We want a mean nearest-neighbour distance of 2.2644 Å for Sc4InN5 (R-3m), within 0.0040 Å. The setting to change is the biaxial strain in the (0001) plane. All runs are PET-MAD-S 1.6 calculations in UPET. The choice is limited to -3, -1.5, 0, +1.5 and +3 %. A run at a setting in between is not possible.

We start at 0 %. The result is 2.2478 Å.

From physics we know that stretching a crystal usually moves its atoms apart. The current value is too low, so we move to +3 %. The result is 2.2840 Å.

We draw a straight line through the last two results. It meets the target near +1.4 %. We run at +1.5 %, the closest setting, and get 2.2658 Å.

It is within the tolerance. So three runs were enough to reach the target.